### The Fermi velocity of crystals of space group C2/m that contain platinum and the search for a specified value

Which of 9 crystals of space group C2/m that contain platinum has a Fermi velocity of 6.4 ×10⁵ m/s, to within 0.2 ×10⁵ m/s? To answer this, candidates are calculated one after another with PBE in the unnamed code. The volume per atom of each candidate is known from earlier calculations and is listed below.

```
candidate  volume per atom (Å³)
Hg2PdPt                    18.6
CoNi2Pt                    12.3
NiCu2Pt                    12.7
NiPtW2                     14.8
Cd2PdPt                    17.8
Fe2NiPt                    12.8
In2PdPt                    18.8
NiPt                       13.4
Mg2PdPt                    16.6
```

The choice of candidates is guided by earlier results for crystals of space group C2/m that contain platinum, in which a larger volume per atom mostly accompanies a higher Fermi velocity.

The first candidate is Hg2PdPt, with a calculated Fermi velocity of 7.1 ×10⁵ m/s.

Since the result is too high, the search moves to a smaller volume per atom. The candidate Cd2PdPt, whose volume per atom is 17.8 Å³, gives 6.5 ×10⁵ m/s.

Accordingly, this is the crystal sought, and the search is concluded.